# Selection among crystals of three elements of a crystal with a prescribed density

The following question is considered: which of 10 crystals of three elements has a density of 8.7 g/cm³, within 0.3 g/cm³? The density is obtained with PBEsol in VASP, one candidate after another. The mean atomic mass of each candidate is already known and is listed in the table below.

```
candidate  structure  mean atomic mass (u)
LuNi2Ge2      I4/mmm                  87.5
CaLi4N2     I4_1/amd                  13.7
MnCoP4          P2/m                  39.6
Mn3Ni8Pt        C2/m                  69.1
CaMg3Se4       Pm-3m                  53.6
Li2CO3          C2/m                  12.3
Co2NiB          Pnma                  46.8
Zn3BeSe4        P3m1                  65.1
Nb2MoN3       P4/mmm                  54.0
NiRuGe4         R-3m                  75.0
```

For crystals of three elements, a higher mean atomic mass has mostly been found to go with a higher density in earlier results, and the choice of the next candidate is guided accordingly. The search begins with Mn3Ni8Pt, and its density is found to be 10.2 g/cm³. The value is too high. The next candidate is therefore Nb2MoN3, whose mean atomic mass is lower, at 54.0 u, and for which 8.7 g/cm³ is obtained. With 8.7 g/cm³, Nb2MoN3 meets the target of 8.7 g/cm³, after two runs.